To see where the band gap of KTaO3 (cubic perovskite) comes to 2.097 eV within 0.008 eV, I varied the biaxial strain in the (001) plane and calculated each case with PBEsol in FLEUR. The crystal structures I started from were relaxed with PBE. I can't choose the setting freely. The runs can be done at -2, -1, 0, +1 and +2 % and at no other values.

I started at 0 % and got 2.072 eV.

That is too low, and from one run I couldn't tell which way to go, so I tried +1 % next. It gave 2.011 eV.

Wrong direction. On the other side, at -1 %, I got 2.093 eV.

That falls within the tolerance, so I did not need further runs. It took three runs in all.